Finding the right pressure for a chosen lattice parameter c in ScAl2Ga2N5 (R3m)

For ScAl2Ga2N5 (R3m), the aim is a lattice parameter c of 38.77 Å, within 0.03 Å. The question is what pressure gets there, and PBEsol calculations in VASP answer it. Here the choice is restricted: a run can be set up at 0, 2.5, 5 and 10 GPa, but nowhere else.

The search opens at 0 GPa, with a result of 39.40 Å. It is well established that pressure usually shortens the lattice parameters. Given that the current value is too high, 5 GPa is the natural next choice, and it yields 39.07 Å. A straight line through the last two runs reaches the target at about 9.5 GPa. The nearest available setting is 10 GPa, which gives 38.78 Å. At 10 GPa, with 38.78 Å, the target of 38.77 Å is reached within the tolerance.